# Matching a chosen longitudinal speed of sound within crystals that contain iron

One at a time, 11 crystals that contain iron are calculated with PBEsol in GPAW until one has a longitudinal speed of sound of 8.2 km/s, within 0.1 km/s.

The volume per atom of every candidate is already known from earlier calculations. The values are these.

| candidate | volume per atom (Å³) |
|---|---|
| Sr2LuFeO6 (Fm-3m) | 12.54 |
| Fe2CoGe (F-43m) | 11.27 |
| TiInFeCo (F-43m) | 13.33 |
| FeSi (P2_13) | 10.81 |
| FeTeSe (Pmn2_1) | 18.14 |
| Fe3Sb (Cu3Au type) | 13.38 |
| FeTeS (Pmn2_1) | 16.60 |
| FeRu (CsCl type) | 12.47 |
| FeF2 (rutile) | 11.84 |
| Al2FeRh (Heusler) | 12.45 |
| Mn2FeCo (Heusler) | 10.94 |

In earlier results for crystals that contain iron, the longitudinal speed of sound was mostly lower where the volume per atom was larger. This rule, limited to crystals that contain iron, informs the selection. Starting with Sr2LuFeO6, the result is 6.2 km/s. Since the value is too low, FeSi is chosen for its smaller volume per atom of 10.81 Å³. Its result is 8.2 km/s. This crystal is the one sought. The search is complete after two runs.